To find the pressure at which the density of BN (P6_3/mmc) is 2.426 g/cm³, within 0.020 g/cm³, I ran a series of calculations with GFN1-xTB in tblite 0.8.0. I should add that I can only run the calculations at 0, 1.5, 3 and 4.5 GPa and at nothing in between.

The first setting was 4.5 GPa, with a result of 2.620 g/cm³.

Since the value was too high and pressure raises the density, the sensible next step was 1.5 GPa. It gave 2.436 g/cm³.

Since this lies within the tolerance, the search was complete after two runs.